The aim of this part of the work was to locate the share of I replaced by Cl for which the band gap of Bi2I5Br (single layer) equals 2.694 eV within a tolerance of 0.020 eV. The calculations were carried out with PBEsol in Quantum ESPRESSO. Since runs are possible only at 0, 40, 60, 80 and 100 %, the answer is restricted to these values.

We began at 0 %, where the calculation yields 2.582 eV. The opening run used an extreme setting and fell short of the target. This left settings on only one side to test, so 60 % was tried next and yielded 2.744 eV.

From a linear estimate through the previous two runs, the target should lie at about 41 %. The closest setting that can be used is 40 %, and it gives 2.691 eV. This value lies within the tolerance, so the search was complete after three runs.